The question is which pressure gives In5Bi3 (I4/mcm) a volume per atom of 28.1 Å³, allowing a deviation of 0.2 Å³. I answer it with VASP, at the PBE level. Only the settings 0, 1, 2 and 4 GPa are open to calculation.

The run at 2 GPa comes first and gives 28.5 Å³. I next try 4 GPa, because the current value is too high and pressure lowers the volume per atom. The run gives 27.4 Å³. The target of 28.1 Å³ lies between the results for 2 GPa and 4 GPa, which are neighbouring settings, but neither result is within the tolerance. The closest is 2 GPa, with 28.5 Å³. A straight line between the two results reaches the target at about 2.7 GPa.